The exercise asked at which volume per atom the pressure of Mg (fcc) reached 2.3 GPa, within 0.3 GPa. Calculations with BLYP in the unnamed code were used to answer it. Only 20.871, 21.819, 22.607, 22.609, 22.768, 23.717, 24.665, 25.614 and 26.563 Å³ were open to calculation, so the answer had to be chosen from among these values.

The first run, at 26.563 Å³, gave −2.6 GPa. At this stage the value was too low. It is known that a smaller volume means a higher pressure. The search therefore continued with 23.717 Å³, and the result was 0.0 GPa. From the last two runs, a linear estimate put the target at about 21.199 Å³. The nearest setting we could use was 20.871 Å³. It gave 5.1 GPa. Drawing a straight line through the last two results, we estimated the target at about 22.434 Å³. We ran at 22.607 Å³, the nearest available setting, and obtained 1.7 GPa. With the target between the values at 20.871 Å³ and 22.607 Å³, the next setting was 21.819 Å³, in between. It gave 3.0 GPa. No setting met the target. The results for 21.819 Å³ and 22.607 Å³, two neighbouring settings, bracketed 2.3 GPa, but both lay outside the tolerance. The nearest was 22.607 Å³ at 1.7 GPa, and linear interpolation between them put the target at roughly 22.243 Å³.